Which of 12 crystals that contain indium has a mean nearest-neighbour distance of 2.629 Å, within 0.030 Å, was determined by calculating the mean nearest-neighbour distance of the candidates one by one with PET-OMat-S+D3(BJ) in UPET 0.3.1.

For each candidate, the mean atomic mass is already known and is given in the table below.

```
candidate     structure  mean atomic mass (u)
Sc3InN4          P2_1/m                    38
Ga5In3Te3Se5       P3m1                    92
GaInN2           Pmn2_1                    53
Ga2In2Sb2AsP         Pm                    90
Ga3In3Te2Se4         Cm                    94
In8Se5S3           P3m1                    88
ZnInSiN3             Cc                    42
Al3Ga2InSb6          C2                    89
InS                C2/m                    73
CuInS2            I-42d                    61
In8Te2Se3S3        P3m1                    94
Sc2InN3            C2/c                    41
```

For crystals that contain indium, earlier results indicate that the mean nearest-neighbour distance is mostly larger when the mean atomic mass is higher. This relation was applied in selecting the candidates.

A value of 2.341 Å was obtained for the first candidate, CuInS2.

A crystal with a higher mean atomic mass was required, since the result was too low. For In8Se5S3, with 88 u, the calculation yielded 2.616 Å.

With this value, the crystal sought was found, and no further candidates were examined.